The task is to find which of 11 crystals of space group I-4m2 has an elastic constant C11 of 193 GPa, within 10 GPa. The elastic constant C11 is calculated for one candidate at a time, with SevenNet-l3i5 in SevenNet. Each candidate already has a calculated formation energy. The values are as follows.

```
candidate    formation energy (eV/atom)
MnCoB2                            -0.42
Al3Ga2In2P7                       -0.46
Al5In2P7                          -0.52
BeHg2Te2Se                        -0.23
Hf2NbMoN4                         -1.21
TiSi2SnO8                         -2.41
MgHg2Te2Se                        -0.41
GdPdRuSi2                         -0.88
HfSi2SnO8                         -2.62
ZrSi2SnO8                         -2.57
Al2GaSbAs2                        -0.32
```

Earlier results cover crystals of space group I-4m2. In them, a lower elastic constant C11 usually accompanies a higher formation energy. That trend guides which candidate comes next.

BeHg2Te2Se is calculated first. Its elastic constant C11 is 68 GPa. This lies below the target. The search moves to a lower formation energy. The candidate is Hf2NbMoN4 (-1.21 eV/atom), and it gives 468 GPa. Linear estimate: the target lies at a formation energy of about -0.54 eV/atom. Among those left, Al5In2P7 is closest, with -0.52 eV/atom. It gives 134 GPa. Too low. The next pick is GdPdRuSi2, whose formation energy is lower, at -0.88 eV/atom. The result is 192 GPa. This crystal is the one sought. The search ends.